# Biaxial strain in the (0001) plane as a control on the strain normal to the plane of ZrHf (WC type)

Using PBEsol in SIESTA, we look for the biaxial strain in the (0001) plane that brings the strain normal to the plane of ZrHf (WC type) to 1.205 %, allowing a tolerance of 0.200 %. No settings other than -3, -1.5, +1.5 and +3 % were considered in the runs.

A first calculation at +1.5 % gives a value of -1.168 %. The current value is too low, and the physics offers a clear guide here: a crystal that is stretched in a plane usually gets thinner across it. Following this, the search turns to -1.5 %, where the value is 1.164 %. With the result now inside the tolerance, the search ends. It required two runs in all.